For Ga4C3 (R-3m), runs with PBEsol in the unnamed code were used to locate the biaxial strain in the (0001) plane that gives a volume per atom of 12.540 Å³ ± 0.030 Å³. Calculations are available only at the following settings: -1.6, -0.8, 0, +0.8 and +1.6 %.

Starting at 0 %, the value obtained is 12.248 Å³. As stretching a crystal usually gives it more volume, and the value obtained so far was too low, the search continued with +0.8 %. The result was 12.403 Å³. On a straight line through the last two results, the target lies at approximately +1.51 %. At +1.6 %, the closest available setting, the value is 12.559 Å³. The target is reached at +1.6 %, where the result is 12.559 Å³, after three runs.

The following table gives all runs described above, in the order in which they were made.

| strain (%) | volume per atom (Å³) |
|---|---|
| 0 | 12.248 |
| 0.8 | 12.403 |
| 1.6 | 12.559 |